# Identifying, among crystals that contain sodium, a crystal with a specified band gap

The search covers 13 crystals that contain sodium, of which one with a band gap of 4.544 eV, to within 0.200 eV, is required. Each candidate is calculated individually with PBE in SIESTA. The geometries were not optimised in this step, having previously been relaxed with r2SCAN.

Each candidate is listed below with its mean atomic mass, which does not need to be calculated.

```
candidate           mean atomic mass (u)
NaPt3B (P6/mmm)                   123.81
NaMnBi (P4/nmm)                    95.64
NaCa4AsO3 (P-6m2)                  34.02
Na2ScPCO7 (P2_1/m)                 20.49
BaNaHfBiO6 (F-43m)                 64.38
Na3InO2 (Pmmm)                     35.96
BaNaTiBiO6 (F-43m)                 51.32
NaCu4Sb2 (R-3m)                    74.38
NaPt3C (P6/mmm)                   124.05
NaBrO3 (P2_13)                     30.18
NaAlPt3 (P6/mmm)                  127.04
NaHSeO4 (P2_1/c)                   23.85
Rb5NaSe3 (P-62m)                   76.36
```

The choice is guided by a trend in earlier results for crystals that contain sodium: those with a higher mean atomic mass mostly show a smaller band gap. The search begins with Na3InO2, whose band gap is calculated to be 0.000 eV. Being too low, this value points to a crystal with a lower mean atomic mass. NaHSeO4, with 23.85 u, is calculated next and gives 3.722 eV. A straight line through the preceding two results meets the target at a mean atomic mass of approximately 21.18 u. The candidate closest to this is Na2ScPCO7, with 20.49 u, and it yields 4.391 eV. Accordingly, this is the crystal that was looked for, and no further candidates need be examined.